Setting the mean nearest-neighbour distance of WO3 (ReO3 type) by pressure

At which pressure does the mean nearest-neighbour distance of WO3 (ReO3 type) reach 1.85 Å, within 0.01 Å? Calculations with LDA in Quantum ESPRESSO are used to find out. Runs can be done only at 0, 5, 10 and 20 GPa, and at no other settings.

We start at 0 GPa, which gives 1.89 Å.

5 GPa comes next, because the value is too high and pressure usually brings the atoms closer together. This run gives 1.88 Å.

The last two runs, joined by a straight line, suggest about 20.0 GPa. At 20 GPa, the nearest setting on offer, the result is 1.85 Å.

That falls within tolerance, which finishes the search in three runs.